## A target elastic constant C33 among crystals of space group I-4m2

Which of 11 crystals of space group I-4m2 has an elastic constant C33 of 190.54 GPa, within 20.00 GPa? We calculate the elastic constant C33 for one candidate at a time with MACE-MPA-0+D3(BJ) in MACE 0.3.16. The following table gives the mean nearest-neighbour distance of the candidates, taken from earlier calculations.

```json
[
  {"candidate": "ZrHfGe2O8", "mean nearest-neighbour distance (Å)": 1.8182},
  {"candidate": "AlGa4Sb5", "mean nearest-neighbour distance (Å)": 2.6516},
  {"candidate": "AlGa4As5", "mean nearest-neighbour distance (Å)": 2.4535},
  {"candidate": "ZrHfO4", "mean nearest-neighbour distance (Å)": 2.0791},
  {"candidate": "In5SbAs2P2", "mean nearest-neighbour distance (Å)": 2.6242},
  {"candidate": "Hf2SiSnO8", "mean nearest-neighbour distance (Å)": 1.8472},
  {"candidate": "AlGa4P5", "mean nearest-neighbour distance (Å)": 2.3565},
  {"candidate": "LaTaSi2O8", "mean nearest-neighbour distance (Å)": 1.7490},
  {"candidate": "ScTaSi2O8", "mean nearest-neighbour distance (Å)": 1.7100},
  {"candidate": "ScNbSi2O8", "mean nearest-neighbour distance (Å)": 1.7122},
  {"candidate": "ScNbSiGeO8", "mean nearest-neighbour distance (Å)": 1.7610}
]
```

Earlier results for crystals of space group I-4m2 suggest a rule. Those with a larger mean nearest-neighbour distance mostly show a lower elastic constant C33, and this steers the choice. The search begins with ScTaSi2O8, which gives 465.78 GPa. The value is too high. AlGa4As5, with a larger mean nearest-neighbour distance of 2.4535 Å, comes next and gives 107.09 GPa. Drawing a straight line through the last two results gives a mean nearest-neighbour distance of about 2.2805 Å for the target. Next, then, is AlGa4P5 (2.3565 Å), with 123.37 GPa. A straight line through the last two results puts the target at a mean nearest-neighbour distance of about 1.9563 Å. Of those left, Hf2SiSnO8 comes nearest (1.8472 Å), and it gives 429.86 GPa. Since the value is above the target, the next choice is ZrHfO4, whose mean nearest-neighbour distance is larger at 2.0791 Å. The result is 202.38 GPa. This is the crystal the search was looking for.